# Tuning the density of Si7Ge (R3) through the biaxial strain in the (0001) plane

To find the biaxial strain in the (0001) plane at which Si7Ge (R3) attains a density of 3.162 g/cm³, within 0.009 g/cm³, we performed a series of PET-OMat-S calculations with UPET. Since runs are possible only at -4.5, -3, -1.5 and 0 %, the answer is restricted to these values.

The search started from -3 %, which gives a value of 3.096 g/cm³. It is known that stretching a crystal usually lowers its density. As the current result was too low, this pointed to -4.5 % as the next setting, and the run there gave 3.156 g/cm³. The result is thus within the tolerance, and the search concluded after two runs in total.